Target: minimum direct gap equal to 1.89 eV within 0.20 eV, among 14 crystals that contain germanium. Method WC, code SIESTA 5.4.2, one candidate per run. Known mean nearest-neighbour distances from earlier calculations, per candidate:

| candidate | mean nearest-neighbour distance (Å) |
|---|---|
| SiGeO4 (I4_1/amd) | 1.6851 |
| Si11Ge (P3m1) | 2.3679 |
| LiAlGeO4 (I-4) | 1.8164 |
| ZnGeN2 (Pna2_1) | 1.9110 |
| Si2Ge3Sn (I-4m2) | 2.4668 |
| ZrHf2GeO8 (Pmm2) | 2.0145 |
| Ge3Se2O4 (C2) | 1.9178 |
| Si7Ge (R-3m) | 2.3737 |
| ZnCdGe2O6 (R3) | 1.9463 |
| GeS2 (P3_121) | 2.2692 |
| TiGe2O6 (C2) | 1.7754 |
| Hf3Ge3N8 (Pm) | 1.9169 |
| ZrGeO4 (Cmmm) | 1.9549 |
| Ge3Te2S (P-3m1) | 2.8561 |

In crystals that contain germanium, the mean nearest-neighbour distance and minimum direct gap have mostly moved in opposite directions in earlier results: a larger mean nearest-neighbour distance, a smaller minimum direct gap. That is used to pick the next candidate. I started with Hf3Ge3N8. Result: 1.31 eV. Below target, so the next candidate has a smaller mean nearest-neighbour distance: TiGe2O6 at 1.7754 Å. It gives 4.00 eV. Linear estimate from the last two points: mean nearest-neighbour distance about 1.8864 Å. Nearest candidate left: ZnGeN2 at 1.9110 Å. Result: 1.86 eV. This crystal meets the target within the tolerance. Total: three runs.